The candidates are 13 crystals that contain phosphorus. The goal is a minimum direct gap of 3.2 eV, within 0.1 eV. Each candidate is calculated separately with HSEsol in VASP. r2SCAN was used for an earlier relaxation of the crystal structures.

The mean atomic mass of every candidate is already known and is listed below.

```json
[
  {"candidate": "AlGa2In3P6", "structure": "Cm", "mean atomic mass (u)": 58.1},
  {"candidate": "Al4InSb4P", "structure": "I-4", "mean atomic mass (u)": 74.1},
  {"candidate": "GaIn2P3", "structure": "P3m1", "mean atomic mass (u)": 65.4},
  {"candidate": "In7As2P5", "structure": "C2", "mean atomic mass (u)": 79.2},
  {"candidate": "In6AsP5", "structure": "Cm", "mean atomic mass (u)": 76.6},
  {"candidate": "KNiPS4", "structure": "P4_2/mnm", "mean atomic mass (u)": 36.7},
  {"candidate": "In5As4P", "structure": "Cm", "mean atomic mass (u)": 90.5},
  {"candidate": "Ag3PO4", "structure": "P-43n", "mean atomic mass (u)": 52.3},
  {"candidate": "GaAlP2", "structure": "I-42d", "mean atomic mass (u)": 39.7},
  {"candidate": "Ag3PTe4", "structure": "I-42m", "mean atomic mass (u)": 108.1},
  {"candidate": "Al3As2P", "structure": "P3m1", "mean atomic mass (u)": 43.6},
  {"candidate": "In5As3P2", "structure": "Imm2", "mean atomic mass (u)": 86.1},
  {"candidate": "AlP", "structure": "wurtzite", "mean atomic mass (u)": 29.0}
]
```

The choice of candidates is guided by earlier results for crystals that contain phosphorus. In these, the minimum direct gap is mostly smaller when the mean atomic mass is higher.

The first candidate is In5As4P. Its minimum direct gap comes out as 0.4 eV. Since the value is too low, the next crystal needs a lower mean atomic mass. AlP has a mean atomic mass of 29.0 u. Its calculated value is 3.2 eV. The sought crystal has been found. No further candidates are checked.